The volume per atom of GaIn2Sb3 (Pm) depends on the strain along [001] under uniaxial stress, and PBE runs in VASP are used to find where it reaches 34.327 Å³, within 0.060 Å³. The workflow accepts -3, -1.5, 0, +1.5 and +3 % as settings and no others.

The first run, at -3 %, gives 33.805 Å³. -1.5 % is chosen next because the value is too low and stretching a crystal usually gives it more volume. The calculation returns 34.039 Å³. The linear estimate from the last two runs is about +0.3 %. The run at 0 %, the closest available setting, gives 34.301 Å³. The target of 34.327 Å³ is met within the tolerance after three runs.